Here the question is which of 10 crystals that contain aluminium reaches a band gap of 5.03 eV, within 0.07 eV. The candidates are calculated with TPSSh in VASP, one at a time. Before these calculations, the structures had been relaxed with another method, r2SCAN.

Each candidate's mean atomic mass is known in advance. The values are as follows.

| candidate | structure | mean atomic mass (u) |
|---|---|---|
| Al5InAs6 | P3m1 | 58 |
| AlN | wurtzite | 20 |
| Al5InP6 | P3m1 | 36 |
| AlGa2Sb2P | P3m1 | 73 |
| Ca2AlAgS4 | I-42m | 43 |
| AlIn2Cu3O6 | C2/m | 45 |
| AlGa2As2P | P3m1 | 58 |
| CaMgAlAgS4 | I-4 | 41 |
| Al5InN6 | P3m1 | 28 |
| Al5InSb6 | P3m1 | 82 |

The choice is guided by earlier results for crystals that contain aluminium. In these, a higher mean atomic mass mostly comes with a smaller band gap.

We begin with Al5InP6. Its band gap comes out as 2.03 eV.

As the value falls short of the target, a crystal with a lower mean atomic mass is chosen next. This is AlN, at 20 u, and the result is 5.07 eV.

With this result the search ends: this crystal is the one that was looked for.